# Identifying which of the crystals of space group I-42d meets a set formation energy

This search looked for a crystal among 10 crystals of space group I-42d whose formation energy was −0.753 eV/atom to within 0.020 eV/atom. Each candidate was calculated separately with TM in VASP 6.6.1.

For each candidate, the mean atomic mass was known beforehand:

```
candidate  mean atomic mass (u)
ZnGeSb2                    95.4
InAuS2                     94.0
GeS2                       45.6
MgSiAs2                    50.6
SiS2                       30.7
GaAgTe2                   108.2
SrSiAs2                    66.4
CaSiAs2                    54.5
InAgS2                     71.7
ZnGeP2                     50.0
```

For crystals of space group I-42d, earlier results indicated that formation energy mostly rose with mean atomic mass, with a higher mean atomic mass giving a higher formation energy. Candidates were chosen accordingly.

For the first candidate, InAgS2, the calculated formation energy was −0.400 eV/atom. Since the last result exceeded the target, SiS2 was tried next, as its mean atomic mass of 30.7 u was lower. It gave −0.746 eV/atom. With a result within the tolerance around the target of −0.753 eV/atom, this crystal was taken as the match after two runs.